### Target minimum direct gap of CdH2O2 (P-3m1): scan over number of layers

We searched for the number of layers that brought the minimum direct gap of CdH2O2 (P-3m1) to 2.62 eV, within 0.02 eV, using r2SCAN+D3(BJ) calculations in GPAW. Runs could be carried out only at 1, 2, 3 and 4 layers.

The search began with a run at 4 layers and a result of 2.46 eV. The opening run sat at one end of the range of settings, and its result was too low. That left settings on one side only, and the run at 3 layers that followed gave 2.52 eV.

The last step went the right way but not far enough, so the next run was made further on, at 2 layers. It gave 2.63 eV. That result was close enough to 2.62 eV, so the search stopped after three runs.